We seek the share of Nb replaced by Mo at which NbCo2 (cubic Laves) attains a net spin moment per atom of 1.27 μB, within 0.01 μB, using r2SCAN calculations in the unnamed plane-wave code. Before these calculations, the structures were relaxed using PBE. Calculations are, however, available only at 25, 50, 75 and 100 %, so the answer must be drawn from these settings alone.

The calculation at 100 % returns 1.33 μB. 75 % is taken next, because the first run, made at the outermost setting, returned a value that was too high and so left only one direction open. The value at 75 % is 1.30 μB. Taking the last two results to lie on a straight line gives an estimate of about 50 %, and the run is made at the nearest available setting, 50 %. It gives 1.27 μB. As this is within the tolerance of the target, the search is complete, having required three runs in all.